Adjusting the number of layers to obtain a chosen band gap for WSe2 (R3m)

The aim is to find the number of layers at which the band gap of WSe2 (R3m) reaches 1.6 eV, within 0.1 eV. Calculations with rev-vdW-DF2 in VASP are used to answer this. Only the settings 1, 2, 3 and 4 layers were available for the runs.

The search begins at 3 layers, with a result of 1.2 eV. This is too low, and a single run does not show which direction to go, so a second run is made at 1 layer. It gives 1.6 eV. This meets the target of 1.6 eV within the tolerance, so the search stops after two runs.